Which of these 11 crystals of three elements has a maximum instantaneous d-shell moment of 4.04 μB, within 0.10 μB? I calculated the maximum instantaneous d-shell moment with PBEsol+DMFT in w2dynamics, one candidate at a time. The crystal structures were relaxed with rVV10 before these calculations. The DMFT results are for the paramagnetic state at 600 K. I collected the maximum lasting d-shell moment of the candidates from earlier calculations in this table:

| candidate | max. lasting moment of a d shell (μB) |
|---|---|
| Ga2CuS4 (P-3m1) | 0.079 |
| Mo3Te5Se (R3) | 0.071 |
| CrGa2S4 (P-3m1) | 3.877 |
| Ti3Te5Se (R3) | 0.107 |
| HfVS4 (P-3m1) | 0.887 |
| ZrVS4 (P-3m1) | 0.926 |
| ZnCoS2 (P-4m2) | 2.798 |
| HfVSe4 (P-3m1) | 1.098 |
| MnGa2S4 (P-3m1) | 4.526 |
| TiVS4 (P-3m1) | 0.628 |
| ZnCoTe2 (P-4m2) | 2.821 |

Earlier results for crystals of three elements show that those with a larger maximum lasting d-shell moment mostly have a larger maximum instantaneous d-shell moment. I used this to guide the choice. The search starts at HfVS4, whose maximum instantaneous d-shell moment is 1.91 μB. To bring the value up I chose MnGa2S4, with a larger maximum lasting d-shell moment (4.526 μB). It gives 4.57 μB. A straight line through the last two results puts the target at a maximum lasting d-shell moment of about 3.801 μB. The nearest candidate left is CrGa2S4 (3.877 μB), and it gives 4.00 μB. This crystal fits the target within the tolerance, and I stopped the search after three runs.